For AlGe2SbTe5 (P3m1), which pressure gives a lattice parameter a of 4.174 Å, within 0.007 Å? I find out by running rVV10 calculations in the unnamed code. I can only run the calculations at 0, 1.5, 3 and 6 GPa, so the answer must be picked from these settings.

Starting at 0 GPa, I obtain 4.254 Å. The current result is too high. I use the fact that pressure usually shortens the lattice parameters to choose the side, and run 1.5 GPa. The result is 4.212 Å. Drawing a straight line through the last two results, I expect the target near 2.9 GPa. I run the closest available setting, 3 GPa, and get 4.175 Å. This is within the tolerance of the target, so I stop here after three runs.